Here we search 12 crystals of space group R3m for a band gap of 1.131 eV, allowing 0.100 eV. The calculations use G0W0@PBEsol in VASP and treat one candidate at a time. The crystal structures were not relaxed with the same method. That step had already been done with PBE. For every candidate the mean atomic mass is known in advance, as listed below.

\begin{tabular}{lr}
\hline
candidate & mean atomic mass (u) \\
\hline
AlBiO3 & 56.79 \\
ScAlN2 & 24.99 \\
LiAlO2 & 16.48 \\
ScTaPd2Sn2 & 112.69 \\
Si6GeSn & 44.98 \\
GaInP2 & 61.62 \\
Zr2NiPtSn2 & 112.27 \\
ScBiO3 & 60.39 \\
ZrSiC2 & 35.83 \\
Zr2Co2BiSb & 105.18 \\
ScTaPd2Si2 & 82.49 \\
Na3SbSe3S & 57.46 \\
\hline
\end{tabular}

The choice is guided by what earlier results show for crystals of space group R3m. Within this group, a higher mean atomic mass mostly comes with a smaller band gap. The calculation for ScAlN2 comes first and gives 4.026 eV. Since the value is too high, the next candidate should have a higher mean atomic mass. We take GaInP2, with 61.62 u, which gives 1.179 eV. This crystal is the one we were looking for, so the search ends here.